This search looks for the biaxial strain in the (001) plane at which the mean nearest-neighbour distance of La2YAl3O9 (Cmmm) comes to 2.0237 Å, within 0.0008 Å. Each run uses PBEsol in VASP. Only the values 0, +0.8, +1.6 and +2.4 % can be sampled in the calculations.

The first run, at 0 %, gives 2.0164 Å. The value so far is too low. We know that stretching a crystal usually moves its atoms apart. The next run therefore used +1.6 %. It gave 2.0300 Å. A linear estimate from the last two runs puts the target near +0.86 %. The closest setting is +0.8 %. It gives 2.0242 Å. This meets the target of 2.0237 Å within the tolerance. The search ends.